## Which strain along the line at right angles to a shortest lattice vector under uniaxial stress gives PtSe2 (single layer) the electron affinity we want?

For PtSe2 (single layer), which strain along the line at right angles to a shortest lattice vector under uniaxial stress gives an electron affinity of 4.26 eV, within 0.01 eV? I find out by running HSE06 calculations in VASP. I took crystal structures that had already been relaxed with PBEsol. I can only run the calculations at -2.4, 0, +1.2 and +2.4 %, so the answer must be picked from these settings.

At −2.4 %, the first result is 4.15 eV. My first run already used a setting at one end of the range, and its value came out too low. That leaves only settings on one side, so I try 0 % next. It gives 4.19 eV.

The last step went the right way but not far enough, so I go further, to +2.4 %. This gives 4.26 eV. This meets the target of 4.26 eV within the tolerance, and the search stops.